To find where the density of BaVSe3 (P6_3/mmc) comes to 5.735 g/cm³, within 0.020 g/cm³, we vary the biaxial strain in the (0001) plane and calculate each setting with PBE in GPAW 26.7.0. Only the settings -3, -1.5, 0, +1.5 and +3 % are available for calculation.

The search opens at 0 % with a result of 5.518 g/cm³. The value so far is too low. Since stretching a crystal usually lowers its density, the next run moves to -3 %, which gives 5.749 g/cm³. This result lies close enough to the target of 5.735 g/cm³, and the search ends after two runs.